# Selecting among crystals that contain zirconium by mean nearest-neighbour distance

This section follows a search through 10 crystals that contain zirconium for a mean nearest-neighbour distance of 2.31 Å, with a tolerance of 0.02 Å, where each candidate was calculated in turn with MACE-MPA-0 in MACE 0.3.16. Known values of the mean atomic mass for all candidates are collected in the following table.

| candidate | structure | mean atomic mass (u) |
|---|---|---|
| ZrHfS3O | Amm2 | 63.65 |
| ZrCuN2 | R-3m | 45.70 |
| ZrNbGe2O6 | Amm2 | 42.54 |
| ZrHf3C4 | Pm-3m | 84.34 |
| ZrAl4C4 | P-3m1 | 27.47 |
| ZrCo2Pt2 | I4/mmm | 119.85 |
| ZrHfCN | R3m | 73.93 |
| ZrV2 | cubic Laves | 64.37 |
| ZrCoSi2Ge2 | C2 | 58.60 |
| NaLuZr2O6 | Fm-3m | 47.64 |

Since earlier results for crystals that contain zirconium mostly pair a higher mean atomic mass with a larger mean nearest-neighbour distance, candidates were chosen with this in mind.

For ZrNbGe2O6, the first candidate, the calculated mean nearest-neighbour distance is 1.96 Å. Since the result lies below the target, the next candidate has a higher mean atomic mass. It is ZrHfCN, at 73.93 u, and it gives 2.29 Å. This crystal meets the target within the tolerance and ends the search.